**Screening of crystals that contain niobium for a target value of density of states near the Fermi level**

Among 15 crystals that contain niobium, a crystal with a density of states near the Fermi level of 0.42 states/eV per atom ± 0.02 states/eV per atom is sought. Candidates are calculated one after another using Quantum ESPRESSO at the LDA level. For each candidate, the volume per atom has been obtained in earlier calculations. These values are listed here.

```
candidate  structure  volume per atom (Å³)
NbGe2         P6_222                15.541
NbAlN2         P-3m1                 9.379
TiNb2WC4        P3m1                12.089
BaSrNb2O6      Fm-3m                12.986
Ti3Nb2N5        R-3m                 9.590
TiNbSe        P4/nmm                17.259
Nb4ZnPt         C2/m                16.282
NbAu3         P4/mmm                16.571
TaNbO4          Cmmm                11.446
NbMo3           Cmmm                15.505
NbWTe2Se2      P-6m2                22.147
NbAu2         I4/mmm                16.672
HfNbC            R3m                14.509
NbSi2         I4/mmm                14.248
NbS2        P6_3/mmc                18.349
```

The choice of candidates is guided by earlier results for crystals that contain niobium, in which a larger volume per atom mostly goes with a higher density of states near the Fermi level.

Starting with NbAlN2, a value of 0.25 states/eV per atom was obtained.

As the last result is too low, TiNb2WC4, with a larger volume per atom (12.089 Å³), was calculated next and gave 0.55 states/eV per atom.

A straight line through the last two results put the target at a volume per atom of about 10.915 Å³. Of the remaining candidates, TaNbO4 came nearest (11.446 Å³) and gave 0.46 states/eV per atom.

To bring the value down, the search moved to a smaller volume per atom: Ti3Nb2N5, with 9.590 Å³, gave 0.41 states/eV per atom.

The result lies within the tolerance, and the crystal is taken as the one that was looked for.